The question is which of 8 films with (100) faces that contain palladium has a net spin moment per atom of 0.524 μB, within 0.060 μB. The net spin moment per atom is calculated for one candidate at a time with PBE in Quantum ESPRESSO. The candidates and their mean nearest-neighbour distances, as obtained in earlier calculations, are as follows:

| candidate | crystal structure | film | mean nearest-neighbour distance (Å) |
|---|---|---|---|
| Ni3PdPt(100) | – | 8 Å, Pd at the surface | 2.545 |
| CoNi3PdPt(100) | – | 13 Å, Pd at the surface | 2.519 |
| FeCoPd(100) | I4mm | 7.2 Å | 2.422 |
| MnFeNiPd(100) | Ama2 | 8.6 Å | 2.481 |
| Fe3Co2Pd(100) | Cmmm | 8.0 Å | 2.472 |
| NiPd(100) | C2/m | 17.4 Å | 2.543 |
| Co6Pd(100) | C2/m | 4.2 Å | 2.395 |
| FePd3(100) | Pmmn | 4.4 Å | 2.590 |

Earlier results for films with (100) faces that contain palladium show that those with a larger mean nearest-neighbour distance mostly have a smaller net spin moment per atom, which helps guide the choice of the next candidate.

The first candidate is FeCoPd(100), and its net spin moment per atom comes out at 1.739 μB.

That is too high, so the next candidate should have a mean nearest-neighbour distance that is larger: NiPd(100), with 2.543 Å. It gives 0.557 μB.

This crystal fits the requirement, so no further candidates need to be checked.